At which biaxial strain in the (0001) plane does the volume per atom of Bi3SbTe6 (R3m) reach 33.7 Å³, within 0.1 Å³? Calculations with PET-MAD-S 1.6+D3(BJ) in UPET answer this. Calculations can be done at -3, -2, -1 and 0 % and at no other setting.

At 0 %, the first run gives 34.4 Å³.
It is known that stretching a crystal usually gives it more volume. With the current value too high, the search continues at −1 %, which yields 34.1 Å³.
A straight line through the two latest results crosses the target near −2.3 %. The closest available setting is −2 %, and it yields 33.7 Å³.
This is within the tolerance, and the search ends.

All runs described in this section are collected in the following table in the order they were carried out.

```
strain (%)  volume per atom (Å³)
0                           34.4
−1                          34.1
−2                          33.7
```